The task: among 15 films that contain aluminium, find a crystal with a minimum direct gap of 5.420 eV, within 0.100 eV. The unnamed code with r2SCAN calculates one candidate after another. Earlier calculations give the mean nearest-neighbour distance of each candidate, as the following table lists.

```
candidate           crystal structure    film  mean nearest-neighbour distance (Å)
Y2ScAlO6(11-20)                 P-6m2   7.1 Å                                 1.96
AlGaInP3(110)                  C222_1   5.3 Å                                 2.36
Al2GaIn3N6(010)                    Cm   5.0 Å                                 1.90
Mg2AlAgS4(100)                  I-42m  14.2 Å                                 2.31
BaAlGeF(101)                   P4/nmm   3.9 Å                                 2.52
Al2GaInN4(100)                    I-4   4.5 Å                                 1.81
Al2O3(100)                       C2/m  11.6 Å                                 1.78
Al3SbAs2(11-20)                  P3m1   4.1 Å                                 2.43
ScZnAlO4(11-20)                   R3m   6.4 Å                                 1.88
NaAlO2(11-20)                    R-3m   4.3 Å                                 1.94
AlGaIn4As6(010)                    Cm  18.9 Å                                 2.52
AlIn4Sb3As2(11-20)                R3m   6.8 Å                                 2.67
Sc4AlN5(100)                     I4/m   6.9 Å                                 2.05
AlGaIn2P4(010)                     Cm   8.1 Å                                 2.39
ZnAlNO(100)                    Pca2_1  11.0 Å                                 1.83
```

Earlier results for films that contain aluminium guide the search. In these crystals, the minimum direct gap is mostly smaller when the mean nearest-neighbour distance is larger.

1. For ScZnAlO4(11-20), the first candidate, the calculated minimum direct gap is 3.805 eV.
2. Too low, so we pick a crystal with a smaller mean nearest-neighbour distance, namely Al2O3(100) at 1.78 Å. It yields 5.429 eV.

This crystal is therefore the one the search looks for.